# Selection of a crystal with a given defect formation energy from point defects in crystals that contain molybdenum

For 10 point defects in crystals that contain molybdenum, the defect formation energy is computed one by one with LDA using Quantum ESPRESSO 7.5, until a value of 3.056 eV within 0.100 eV is found.

Values of the outward shift of the neighbours are available for all candidates from earlier calculations. They are set out in the following table.

| candidate | crystal structure | defect | mean outward shift of neighbours (Å) |
|---|---|---|---|
| TiAlMoC | P-6m2 | Al-on-Mo antisite, cell of 32 atoms | 0.01 |
| WMoSi3Ge | P4mm | Si-on-Ge antisite, cell of 24 atoms | −0.02 |
| TaMoN2 | P-3m1 | Ta-on-Mo antisite, cell of 36 atoms | 0.00 |
| MoTeSe | P-3m1 | Te-on-Se antisite, +1.2% biaxial strain in the (0001) plane, cell of 24 atoms | 0.06 |
| Mo3Ge | Pm-3n | Mo vacancy, cell of 31 atoms | −0.04 |
| MoSiGe | I4mm | Mo vacancy, cell of 26 atoms | −0.02 |
| Nb2W2Mo | I4/mmm | W-on-Mo antisite, cell of 25 atoms | 0.01 |
| WMo2Si6 | C222 | Mo vacancy, cell of 35 atoms | −0.07 |
| MoN | P6_3/mmc | Mo vacancy (site 1 of 2), cell of 31 atoms | 0.03 |
| MoSeS | P6_3mc | Se vacancy, cell of 23 atoms | −0.04 |

In earlier results for point defects in crystals that contain molybdenum, the outward shift of the neighbours and the defect formation energy mostly change in opposite directions: a larger outward shift of the neighbours is accompanied by a lower defect formation energy. The choice of candidates follows this trend. The first crystal calculated is the Te-on-Se antisite in MoTeSe, with a defect formation energy of 0.513 eV. As the value lies below the target, the Ta-on-Mo antisite in TaMoN2 is selected, having a smaller outward shift of the neighbours of 0.00 Å. It gives −1.223 eV. The result for the Ta-on-Mo antisite in TaMoN2 moved away from the target, contrary to the rule of thumb, so the outward shift of the neighbours is evidently not the only factor. The search is continued. Since the result is too low, a smaller outward shift of the neighbours is required. The candidate the Mo vacancy in WMo2Si6 (−0.07 Å) gives 3.055 eV. The search is ended here, since this crystal is the one sought. It was found after three runs.